## How the Fermi velocity of ZrN (rock salt) responds to biaxial strain in the (001) plane

We seek the biaxial strain in the (001) plane for which the Fermi velocity of ZrN (rock salt) equals 10.06 ×10⁵ m/s within 0.02 ×10⁵ m/s. The calculations are done with WC using SIESTA. Runs were possible only at the settings 0, +0.8, +1.6 and +2.4 %.

A first calculation at 0 % returns 10.38 ×10⁵ m/s. Since the first setting lies at one end of the range, a result that is too high leaves only one side open. The search moves to +0.8 %. This run gives 10.21 ×10⁵ m/s. The last two runs suggest, on a straight line, a setting of about +1.51 %. The closest available choice is +1.6 %, which gives 10.06 ×10⁵ m/s. The result falls within the tolerance. In total, the search took three runs.